For AlNiCu (Imma), we searched for the pressure yielding a lattice parameter b of 4.859 Å within 0.003 Å, with each run calculated at the rVV10 level in the unnamed plane-wave code. Runs can be carried out only at 0, 1.5, 3, 4.5 and 6 GPa, with no intermediate settings.

The first run, at 1.5 GPa, gives 4.892 Å. It is known that pressure usually shortens the lattice parameters. As the value reached so far is too high, the search moves to the side this points to, where 4.5 GPa gives 4.859 Å. The value is within the tolerance, which ends the search.